### Adjusting the volume per atom of ZnSiN2 (P3m1) by varying the biaxial strain in the (0001) plane

Which biaxial strain in the (0001) plane brings the volume per atom of ZnSiN2 (P3m1) to 10.43 Å³, within 0.03 Å³, was established by successive PET-OMat-S calculations with UPET 0.3.1. Calculations are available only at -2, -1, 0, +1 and +2 %, so the search is confined to these settings.

The first calculation, at 0 %, gives 10.77 Å³.
It is known that stretching a crystal usually gives it more volume. As the result so far was too high, the search continued with -1 %, yielding 10.60 Å³.
From the last two runs, a linear estimate puts the target at roughly -2.0 %. The closest setting that can be used is -2 %, where the value is 10.44 Å³.
This lies within the tolerance, and the search ended there.